Calculations with MACE-MPA-0, run in MACE 0.3.16, are used to find the share of S replaced by Te at which Ta2PdSe3S3 (single layer) has a lattice parameter a of 3.344 Å to within 0.006 Å. The available settings are limited to 0, 33.3, 66.7 and 100 %.

At 66.7 %, the first result is 3.424 Å. The value is too high. With only one run the direction is unknown, so a second run follows at 100 %, giving 3.474 Å. By a linear estimate the target lies at about 13 %. The nearest setting is 0 %, and it returns 3.348 Å. That is close enough to 3.344 Å, and the search finishes here.